The runs below search for the thickness of a film with (110) faces that gives InAs (zinc blende) a minimum direct gap of 0.97 eV, allowing 0.01 eV either way. They were done with PBE in GPAW 26.7.0. All crystal structures in this set come from an earlier relaxation with r2SCAN. Within this data set, results can only be looked up at 6.4, 8.6, 10.7 and 12.9 Å.

The first run, at 8.6 Å, gives 0.94 eV.

Too low so far. A second point is needed to find the direction, and the run at 6.4 Å gives 0.97 eV. Since this falls within the tolerance, the search is complete.